The question is which of 10 crystals of space group R3m that contain selenium has a band gap of 0.5 eV, within 0.1 eV. The band gap is calculated with LDA in Quantum ESPRESSO, one candidate at a time. The geometries come from a prior relaxation with PBEsol. The table gives the known mean atomic mass of each candidate.

```
candidate    mean atomic mass (u)
Ge4SnTe2Se3                    90
ZnBe3Se4                       51
ZnBeTeSe                       70
ZnCdSe2                        84
Rb2SeI3Cl3                     82
CaZnTeSe                       78
Ge2TeSe                        88
Cd4HgSe5                      105
Cd4HgSe2S3                     90
Cd3PbSe4                      108
```

The choice of candidates rests on earlier results for crystals of space group R3m that contain selenium: those with a higher mean atomic mass mostly have a smaller band gap. For Cd4HgSe5, the first candidate, the result is 0.0 eV. The value is too low, so a lower mean atomic mass is needed. Ge4SnTe2Se3, at 90 u, gives 0.3 eV. Since the value is too low, the next choice is ZnCdSe2, whose mean atomic mass is lower at 84 u. The result is 0.4 eV. This crystal is the one being sought, so the search ends after three runs.